Tuning the lattice parameter c of VSe (Cmcm) by adjusting the pressure

The target is a lattice parameter c of 5.9582 Å for VSe (Cmcm), to within 0.0010 Å. Runs with PBEsol in VASP 6.6.1 at different values of the pressure are used to locate it. We were able to run the calculations at 0, 2, 4 and 8 GPa, and at no other settings.

The first run, at 0 GPa, gives 5.9352 Å. Since the value from the first run is too low and that run already used the end of the range, every remaining candidate lies on one side. The next candidate, 4 GPa, gives 5.9456 Å. A straight line through the last two runs reaches the target at about 8.8 GPa. The nearest available setting is 8 GPa, which gives 5.9576 Å. The result is close enough to the target of 5.9582 Å, and the search stops after three runs.